Which of the crystals of space group I-4m2 meets a target volume per atom?

The aim is to identify, from 12 crystals of space group I-4m2, a crystal whose volume per atom equals 16.2 Å³ with a tolerance of 0.4 Å³. Candidates are calculated one after another with PBE+D3(BJ) in VASP.

The mean atomic mass, already known for every candidate, is listed below.

<table>
<tr><th>candidate</th><th>mean atomic mass (u)</th></tr>
<tr><td>Ti2AlPd3Cl2</td><td>64.1</td></tr>
<tr><td>Al2InAs3</td><td>65.6</td></tr>
<tr><td>GeSn3C2</td><td>75.5</td></tr>
<tr><td>AlIn2Pd3I2</td><td>103.7</td></tr>
<tr><td>GeSn2O2</td><td>68.4</td></tr>
<tr><td>V2CO2</td><td>29.2</td></tr>
<tr><td>Al2GaAs3</td><td>58.1</td></tr>
<tr><td>Ti2GeO2</td><td>40.1</td></tr>
<tr><td>In3SbP2</td><td>88.0</td></tr>
<tr><td>Al2Ga2InAs5</td><td>68.3</td></tr>
<tr><td>InP</td><td>72.9</td></tr>
<tr><td>Ti2AlPd3I2</td><td>87.0</td></tr>
</table>

Earlier results for crystals of space group I-4m2 indicate that those with a higher mean atomic mass mostly also have a larger volume per atom, and this trend guides the choice of candidates. The first candidate, GeSn3C2, gives a volume per atom of 19.8 Å³. Since the result lies above the target, the next candidate should have a lower mean atomic mass. The choice is Al2GaAs3 (58.1 u), giving 22.8 Å³. Contrary to expectation, Al2GaAs3 takes the result further from the target. The mean atomic mass is thus not all that matters, and the search proceeds. With the value too high, a lower mean atomic mass is sought, and V2CO2 (29.2 u) is selected. It returns 11.9 Å³. From a linear estimate through the last two points, the target should lie at a mean atomic mass of approximately 40.6 u. We therefore calculate Ti2GeO2 (40.1 u), the nearest remaining candidate, obtaining 16.1 Å³. As this matches the target within the tolerance, the crystal sought has been found and the search terminates.